Among 11 crystals that contain molybdenum, we look for one whose formation energy lies within 0.020 eV/atom of -0.169 eV/atom. The calculations use MACE 0.3.16 at the MACE-MPA-0 level, one candidate at a time. Earlier calculations give the following values of mean nearest-neighbour distance for the candidates.

| candidate | structure | mean nearest-neighbour distance (Å) |
|---|---|---|
| W6Mo | R-3 | 2.75 |
| NiIr2Mo2Si4 | P3m1 | 2.39 |
| ZrMoSiN | R3m | 2.29 |
| Hf2Mo3N5 | I4/mmm | 2.17 |
| Al7Ni3WMo | P312 | 2.61 |
| NbMo | P4/mmm | 2.79 |
| Ta2NbMoC4 | C2/m | 2.20 |
| NbMo2 | Fmmm | 2.72 |
| CoMoSi4 | P4/mmm | 2.36 |
| V5Mo3 | P4/mmm | 2.65 |
| Ti2CoMo | P4/mmm | 2.65 |

Earlier results for crystals that contain molybdenum show that those with a larger mean nearest-neighbour distance mostly have a higher formation energy, and this guides the choice of the next candidate.

The first candidate is Ta2NbMoC4, with a calculated formation energy of -0.439 eV/atom. The last result is short of the target, so the search moves to NiIr2Mo2Si4, which has a larger mean nearest-neighbour distance (2.39 Å). It returns -0.182 eV/atom. With this result inside the tolerance, the crystal sought has been found.